Searching among films with (100) faces that contain selenium for a given ionisation energy

Among 13 films with (100) faces that contain selenium, the search is for a crystal with an ionisation energy of 5.668 eV, within 0.050 eV, and the candidates are taken one by one and calculated with PBE using Quantum ESPRESSO 7.5.

The table below gives the band gap of the candidates, taken from earlier calculations.

| candidate | crystal structure | film | band gap (eV) |
|---|---|---|---|
| Cd3Hg2Te4Se(100) | I-4m2 | 4.6 Å | 1.45 |
| Pb3SeS2(100) | Imm2 | 4.3 Å | 1.74 |
| Cd4PbSe5(100) | Imm2 | 4.4 Å | 2.09 |
| SnPb4SeS4(100) | I4mm | 6.4 Å | 0.48 |
| Zn5Se3S2(100) | I-4m2 | 4.0 Å | 2.45 |
| Pb5Se2S3(100) | Imm2 | 4.3 Å | 1.67 |
| Cd3TeSeS(100) | Imm2 | 6.6 Å | 1.20 |
| LaCuSeO(100) | P4/nmm | 4.1 Å | 1.11 |
| NaBiSeS(100) | Pmn2_1 | 8.4 Å | 0.63 |
| Pb6SeS5(100) | C2/m | 6.4 Å | 0.00 |
| GeSe2(100) | Fdd2 | 9.8 Å | 1.18 |
| Pb5SeS4(100) | Immm | 4.3 Å | 1.61 |
| Sn4PbSe5(100) | I4/mmm | 8.6 Å | 0.84 |

Among films with (100) faces that contain selenium, a larger band gap has mostly gone together with a higher ionisation energy in earlier results, which provides a guide for the search.

Starting with Pb6SeS5(100), the calculation gives an ionisation energy of 4.345 eV.

Because the value is below the target, Pb5Se2S3(100) is tried next, since its band gap of 1.67 eV is larger. It returns 4.754 eV.

The result is too low, so a candidate with a larger band gap is needed, and Zn5Se3S2(100), at 2.45 eV, gives 5.826 eV.

A straight line through the last two results puts the target at a band gap of about 2.34 eV. Among the remaining candidates, Cd4PbSe5(100) comes nearest, with 2.09 eV, and it gives 5.652 eV.

This is accordingly the crystal that the search set out to find.